Finding the biaxial strain in the plane normal to [001] that gives BaZrO3 (cubic perovskite) a target shortest interatomic distance

Target: a shortest interatomic distance of 2.09 Å for BaZrO3 (cubic perovskite), within 0.01 Å. The biaxial strain in the plane normal to [001] is varied. Runs use PBEsol in the unnamed code. Runs are available only at -3, -2.4, -1.2 and 0 %.

Run 1 at -2.4 % gives 2.04 Å. The value is too low, and stretching a crystal usually moves its atoms apart. So 0 % comes next. It gives 2.09 Å. That is close enough to 2.09 Å. Search done after two runs.